Searching crystals of space group C2 for a given band gap

Which of these 11 crystals of space group C2 has a band gap of 5.853 eV, within 0.200 eV? We find out by calculating band gap for one candidate after another with HSE06@PBE in GPAW 26.7.0. The atomic positions and cells were relaxed with PBEsol first. The table below gives the mean atomic mass for all candidates, known in advance.

| candidate | mean atomic mass (u) |
|---|---|
| Ga3In5S8 | 65 |
| ZrSi2Ge3N8 | 34 |
| ZrSiGe2O8 | 33 |
| Si2GeSnO8 | 31 |
| Al6SbAs2P3 | 44 |
| Zr2HfO6 | 51 |
| GaAlN2 | 31 |
| Al2In2SbAs3 | 79 |
| Al3Ga2As5 | 60 |
| Si6GeSnO16 | 26 |
| WSnS5 | 66 |

Looking at earlier results for crystals of space group C2, we see that a higher mean atomic mass usually comes with a smaller band gap. That tells us where to look.

First up is Al3Ga2As5: 2.066 eV. Since the result is below the target, we pick Si2GeSnO8 with its lower mean atomic mass of 31 u. That gives 5.282 eV. From a straight line through the last two results, the target sits at about 26 u in mean atomic mass. Nearest of the remaining candidates is Si6GeSnO16 (26 u), which gives 5.883 eV. That's within the tolerance of the target, so we have found our crystal.